### Finding the biaxial strain in the (0001) plane that gives GaCuS2 (R-3m) a chosen in-plane stress

At which biaxial strain in the (0001) plane does the in-plane stress of GaCuS2 (R-3m) reach -2.63 GPa, within 0.60 GPa? We answer this with calculations using PBEsol in VASP. The available settings are -3, -1.5, +1.5 and +3 %. Values between them cannot be run.

The first run, at -3 %, gives -6.13 GPa. At this point the result is too low. It is known that more stretching needs more tensile stress. Applying this, the next setting is -1.5 %, and the run gives -2.93 GPa. The result meets the target of -2.63 GPa within the tolerance. The search stops here.